The biaxial strain in its plane is varied until the electron affinity of GeSe (single layer) lies within 0.02 eV of 3.52 eV. The electron affinity is obtained with PBE in Quantum ESPRESSO. Only the settings 0, +1.5, +3 and +6 % are available for calculation.

At 0 %, the first run yields 3.40 eV.

A value that is too low at the end of the range leaves only one direction open. This was the case for the first run. The next run used +3 %. The calculation gave 3.61 eV.

A linear estimate gives about +1.7 %. The nearest setting that can be used is +1.5 %. It gives 3.51 eV.

This result matches the target of 3.52 eV within the tolerance. The search ends here, after three runs.